Picking a crystal with a set Debye temperature from crystals that contain nickel

Here the task is to pick, out of 14 crystals that contain nickel, one whose Debye temperature is 278.29 K, within 20.00 K. Each candidate is run separately with PET-OMat-S in UPET 0.3.1. The table lists the known mean atomic mass for each candidate.

```
candidate     structure  mean atomic mass (u)
InNi2Au          P4/mmm                 107.3
NiS           NiAs type                  45.4
CsNiCl3        P6_3/mmc                  59.6
Al8Fe4Co3Ni       Pm-3m                  42.2
Ni3Ru              R-3m                  69.3
NiPt3Si4             Pm                  94.5
Co2NiPd2            R3m                  77.9
Mg2Co3Ni3C2       P-4m2                  42.6
CoNiPtSi6          I4mm                  53.5
Fe3Co4Ni2Ge3      P-3m1                  61.5
CoNi4Si10          C2/m                  38.3
Fe4Ni              I4/m                  56.4
Ni5PdSn2           Pmm2                  79.7
MgNi2O3           P-3m1                  31.6
```

To pick the next candidate, it helps that earlier results for crystals that contain nickel show the Debye temperature mostly falling as the mean atomic mass rises: a higher mean atomic mass tends to mean a lower Debye temperature. I began with NiPt3Si4 and got a Debye temperature of 333.03 K. Since the result is above the target, I picked InNi2Au, with a higher mean atomic mass of 107.3 u, and got 291.04 K. This crystal matches 278.29 K within tolerance, which ends the search.